The question is at which biaxial strain in the (0001) plane the strain normal to the plane of MgTe (wurtzite) reaches 0.400 %, within 0.080 %. I answer it with PBE calculations in Quantum ESPRESSO. The set of settings I can compute is fixed to -1, -0.5, +0.5 and +1 %, and no other setting can be checked.

At +1 %, the first calculation yields −0.831 %.

So far the value is too low. It is known that a crystal that is stretched in a plane usually gets thinner across it. I therefore choose −0.5 % as the next setting and obtain 0.415 %. With this the target is met, and I close the search after two runs.